The shortest interatomic distance of LiBr (rock salt) as a function of pressure, and where it meets the target

For LiBr (rock salt), we look for the pressure that brings the shortest interatomic distance to 2.631 Å, allowing a tolerance of 0.020 Å. Each run is a calculation with PBE in the unnamed code. We should keep in mind that runs can only be made at the following settings: -2, -1, 0, 1.8, 4.2, 9, 18, 30 and 45 GPa.

The first run, at 0 GPa, gives 2.756 Å.

The value so far is too high. Since pressure usually brings the atoms closer together, the next setting should lie on the side this indicates, and so we take 9 GPa, which gives 2.563 Å.

Treating the last two runs as lying on a straight line, the target falls at about 5.8 GPa. At 4.2 GPa, the nearest available setting, we find 2.644 Å.

The result is close enough to the target of 2.631 Å, and no further runs are needed.